## Finding the biaxial strain in the (001) plane that gives Mn2AlAu (Pmmm) a wanted in-plane stress

Using PET-OMat-S in UPET, we calculate the in-plane stress of Mn2AlAu (Pmmm) at several values of the biaxial strain in the (001) plane until it reaches -1.2 GPa, within 0.3 GPa. Calculations are available only at -1.5, -0.75, +0.75 and +1.5 %, so the answer has to be chosen from among these settings.

At +0.75 %, the first run gives a value of 1.3 GPa. The result up to now is too high. It is known that more stretching needs more tensile stress, so the setting should be changed in that sense, and we therefore try -1.5 %, obtaining -2.7 GPa. Taking the last two runs as points on a straight line puts the target at roughly -0.66 %. Running at -0.75 %, as near to that as the settings allow, gives -1.4 GPa. With this result inside the tolerance, the search is finished.